Target: volume per atom of TaNbAl2O8 (Cm) equal to 12.09 Å³, within 0.01 Å³. The strain along [100] under uniaxial stress needed is found from PET-MAD-S 1.6 calculations in UPET. Calculations can be carried out at 0, +1, +2 and +3 % and at no other settings.

The first run is made at 0 %. Result: 11.93 Å³.

Because stretching a crystal usually gives it more volume, and the value obtained so far is too low, the search was moved to +1 %. This run gave 11.98 Å³.

The linear estimate is about +3.2 %. Nearest setting: +3 %. Result: 12.09 Å³.

The value is within the tolerance, and the search was stopped here, after three runs.